Search over biaxial strain in the (001) plane for Al7InN8 (P4/mmm). Goal: volume per atom = 8.96 Å³ within 0.02 Å³. Runs: PET-MAD-S 1.6, UPET 0.3.1. Runs are available only at 0, +1, +2 and +3 %.

At +3 %: 9.27 Å³.

+1 % was chosen next because stretching a crystal usually gives it more volume and the value so far is too high. It gives 9.05 Å³.

A line through the last two results gives about +0.2 %. Nearest setting is 0 %, result 8.95 Å³.

The result is close enough to 8.96 Å³. Search ends.